### The pressure at which ZrTiNb2Si4 (Pmm2) attains a given density

The task is to find the pressure that brings the density of ZrTiNb2Si4 (Pmm2) to 5.80 g/cm³, within 0.02 g/cm³, with PBE calculations in VASP. Runs could be performed at 0, 2.5, 5 and 10 GPa and at no other settings.

At 10 GPa, the first run yields 5.99 g/cm³. The value so far is too high. Since pressure raises the density, the next setting is 2.5 GPa, which gives 5.72 g/cm³. By a linear estimate from the last two runs, the target lies at about 4.7 GPa. The nearest setting, 5 GPa, yields 5.81 g/cm³. The search thus ends after three runs, the target of 5.80 g/cm³ being met within the tolerance.